Looking among crystals that contain boron for one with a given longitudinal speed of sound

The search covers 12 crystals that contain boron, looking for a longitudinal speed of sound of 6.3 km/s within 0.2 km/s, and each candidate is calculated individually with PBEsol in VASP. The mean atomic mass is already known for every candidate and is listed below.

```json
[
  {"candidate": "AlBAs2", "structure": "P-4m2", "mean atomic mass (u)": 47},
  {"candidate": "YAg3B", "structure": "Pm-3m", "mean atomic mass (u)": 85},
  {"candidate": "Mg3TiB8", "structure": "P6/mmm", "mean atomic mass (u)": 17},
  {"candidate": "AlB2AsP2", "structure": "I-4m2", "mean atomic mass (u)": 31},
  {"candidate": "B4Sb3As", "structure": "P-43m", "mean atomic mass (u)": 60},
  {"candidate": "B2AsN", "structure": "P-4m2", "mean atomic mass (u)": 28},
  {"candidate": "AlBN2", "structure": "R3m", "mean atomic mass (u)": 16},
  {"candidate": "Al2GaBP2N2", "structure": "Pm", "mean atomic mass (u)": 28},
  {"candidate": "HfTaB4", "structure": "Immm", "mean atomic mass (u)": 67},
  {"candidate": "ScAlInBP4", "structure": "Cm", "mean atomic mass (u)": 40},
  {"candidate": "Mg2HfB6", "structure": "R-3m", "mean atomic mass (u)": 32},
  {"candidate": "AlGaB2N4", "structure": "P-42m", "mean atomic mass (u)": 22}
]
```

In earlier results for crystals that contain boron, those with a higher mean atomic mass have mostly had a lower longitudinal speed of sound, and this guides the choice here.

Starting with AlB2AsP2, the calculation gives 8.4 km/s.

Being too high, this calls for a candidate with a mean atomic mass that is higher. AlBAs2, at 47 u, gives 6.4 km/s.

This crystal fits the requirement, so no further candidates need to be checked.